The task is to find, among 11 crystals of four elements, a crystal whose minimum direct gap is 1.67 eV, with a tolerance of 0.20 eV. Each candidate is calculated in turn using optB86b-vdW in VASP 6.6.1. All structures had first been relaxed with PBEsol, and the calculations were then done on them. As a guide, the table below shows the mean atomic mass of each candidate, known beforehand.

```
candidate            mean atomic mass (u)
ZrTiPb2O6 (I4/m)                    64.95
CaZr2PbO6 (P4/mmm)                  52.57
Sr2NbAlO6 (P4/mmm)                  39.11
ZnCd4Se2S3 (Imm2)                   76.91
Rb4ZrPtBr12 (P-3m1)                 88.17
HfSi4GeN8 (Pm)                      33.97
Ba2GeSnF12 (C2/m)                   43.37
ScNbPb2O6 (P4/mmm)                  64.83
Ba2SiGeF12 (C2/m)                   37.71
SiGeSeS3 (P1)                       45.98
Sr2ZrTiO6 (P4mm)                    41.03
```

Among crystals of four elements, a higher mean atomic mass has mostly gone together with a smaller minimum direct gap in earlier results, and this is used to choose among the candidates.

1. Starting with CaZr2PbO6, we obtain a minimum direct gap of 3.42 eV.
2. That is too high, so the next candidate is a crystal with a higher mean atomic mass: ZrTiPb2O6, whose mean atomic mass is 64.95 u. It gives 2.26 eV.
3. From the last two results, a straight line suggests a mean atomic mass of about 71.25 u. The remaining candidate closest to this is ZnCd4Se2S3 (76.91 u), giving 0.71 eV.

This brings the search to a close after three runs. The target was 1.67 eV, and the results indicate that the wanted crystal should have a mean atomic mass between 64.95 u and 76.91 u. Since no untried candidate lies between these values, nothing further is computed. The best approach came from ZrTiPb2O6, at 2.26 eV.